Runs with PBEsol in VASP are used to find the biaxial strain in the (001) plane at which the mean nearest-neighbour distance of Ti3NbSi2Ge2 (Pmm2) equals 2.6749 Å within 0.0020 Å. Calculations are available only at the following settings: -0.8, 0, +0.8 and +1.6 %.

Starting at -0.8 %, the run gives 2.6598 Å. So far the result is too low. It is known that stretching a crystal usually moves its atoms apart. The search therefore continues with +0.8 % and obtains 2.6882 Å.

Drawing a straight line through the last two results puts the target near +0.05 %. At the nearest setting, 0 %, the result is 2.6738 Å. The search is complete, since the result now meets the target of 2.6749 Å within the tolerance. It used three runs.

The runs described above are gathered here, with the earliest first.

| strain (%) | mean nearest-neighbour distance (Å) |
|---|---|
| -0.8 | 2.6598 |
| 0.8 | 2.6882 |
| 0 | 2.6738 |